### Screening of crystals of four elements by formation energy

The question addressed was which of 12 crystals of four elements would have a formation energy of −1.322 eV/atom with a tolerance of 0.100 eV/atom. Calculations with MACE-MPA-0 in MACE 0.3.16 were performed on one candidate at a time. The table below gives the mean nearest-neighbour distance of every candidate, as known from previous calculations.

| candidate | structure | mean nearest-neighbour distance (Å) |
|---|---|---|
| La2ScAlO6 | I4/m | 2.0491 |
| Sr2SnPbO6 | I4/m | 2.2002 |
| TiVSi3Ge | C2 | 2.5342 |
| LuAlNiRe | F-43m | 2.7295 |
| Sr2HfPbO6 | Amm2 | 2.1792 |
| Al3InAs2N2 | P3m1 | 2.0811 |
| Hf2ZnCdO6 | R3 | 2.0761 |
| ZrHfCN | P-6m2 | 2.3046 |
| EuCd2SbAs | P-3m1 | 2.8984 |
| Ba4Ti3SnO12 | R3m | 2.1073 |
| Ba3Zr2TiO9 | P-3m1 | 2.2320 |
| Cs3Rb3Br2O2 | Fmmm | 3.0604 |

For crystals of four elements, previous results indicated that the mean nearest-neighbour distance and the formation energy mostly rose together, those with a larger mean nearest-neighbour distance having a higher formation energy. This informed the selection. The search began with Hf2ZnCdO6, which gave a formation energy of −2.713 eV/atom. Being too low, the result led to the choice of TiVSi3Ge, a crystal with a larger mean nearest-neighbour distance of 2.5342 Å, which yielded −0.417 eV/atom. By a linear estimate from the two latest results, the target corresponds to a mean nearest-neighbour distance of about 2.3536 Å. The closest remaining candidate, ZrHfCN at 2.3046 Å, yielded −1.267 eV/atom. At −1.267 eV/atom, the result for ZrHfCN met the target of −1.322 eV/atom. In total, three runs had been made.